## Share of Hf replaced by Zr required for a target lattice parameter b in HfSe3 (P2_1/m)

The question considered is which share of Hf replaced by Zr brings the lattice parameter b of HfSe3 (P2_1/m) to 3.758 Å, with a tolerance of 0.002 Å. It is answered by r2SCAN+D3(BJ) calculations in the unnamed plane-wave code. Results exist for the settings 0, 25, 50, 75 and 100 % only. Intermediate settings were not computed.

At 25 %, the initial calculation yields 3.734 Å. The value is too low, and a single point does not indicate the direction of change. A second run at 50 % gives 3.742 Å. A linear estimate from the last two results places the target near 100 %. The closest setting, 100 %, gives 3.759 Å. This is within the tolerance, and the search ends here.

A complete list of the runs described above follows, arranged in the order of execution.

\begin{tabular}{lr}
\hline
share replaced (\%) & b (Å) \\
\hline
25 & 3.734 \\
50 & 3.742 \\
100 & 3.759 \\
\hline
\end{tabular}